# Setting the mean nearest-neighbour distance of CuPt (R-3m) by means of strain along [0001] under uniaxial stress

Runs with PBEsol in the unnamed code are used to find the strain along [0001] under uniaxial stress at which CuPt (R-3m) reaches a mean nearest-neighbour distance of 2.6740 Å. A deviation of up to 0.0006 Å is accepted. Calculations are available only at 0, +1.5, +3 and +4.5 %.

Run 1 is at +1.5 % and gives 2.6517 Å.
A result that is too low calls for a change of setting. The change is chosen because stretching a crystal usually moves its atoms apart. +3 % is taken next. It yields 2.6743 Å.
This is within the tolerance. The search ends here.